### Searching crystals of four elements for a wanted volume per atom

Here we search 10 crystals of four elements for a volume per atom of 27.06 Å³. The tolerance is 0.80 Å³. We calculate one candidate after the other with PET-MAD-S 1.6+D3(BJ) in UPET. The table below gives the known mean atomic mass of each candidate.

| candidate | mean atomic mass (u) |
|---|---|
| YAlGaN3 (P3m1) | 37.94 |
| AlGaInSb3 (Imm2) | 96.13 |
| Ga8Te2Se3S3 (P3m1) | 71.63 |
| KAl2TlF8 (Cmmm) | 37.45 |
| Sc3Al2GaN6 (Cm) | 28.55 |
| HfSi4GeN8 (F-43m) | 33.97 |
| Cs2InAgCl6 (Fm-3m) | 70.12 |
| GaInAsP (Pmn2_1) | 72.61 |
| GaCu2BSe4 (I-4) | 65.44 |
| ScAlGaN3 (Imm2) | 30.61 |

Among crystals of four elements, a higher mean atomic mass mostly goes with a larger volume per atom, according to earlier results. That helps us pick the next candidate. We start with GaCu2BSe4. The result is 18.99 Å³. That is too low. So next we pick a crystal with a higher mean atomic mass: AlGaInSb3, at 96.13 u. It gives 30.56 Å³. The result is too high. We move to a lower mean atomic mass and take GaInAsP (72.61 u). It gives 23.86 Å³. So far the results point to a window. The wanted crystal should have its mean atomic mass between 72.61 u and 96.13 u. That follows from the data and from the rule we searched by. But no untried candidate sits in that window, so the search closes empty. Closest so far: GaInAsP, with 23.86 Å³.